This search varies the pressure for AlB3N4 (R3m). The target is a lattice parameter a of 2.7067 Å, give or take 0.0007 Å. The calculations use PBE in VASP. The settings available for runs are 0, 1.5, 3 and 4.5 GPa, and no others.

At 0 GPa, the first run yields 2.7115 Å.

The value so far is too high. We know that pressure usually shortens the lattice parameters. This points to 3 GPa as the next setting. It gives 2.7019 Å.

A straight line through the last two runs reaches the target at about 1.5 GPa. The nearest available setting is 1.5 GPa. It gives 2.7066 Å.

The result lies within the tolerance. No further runs are needed.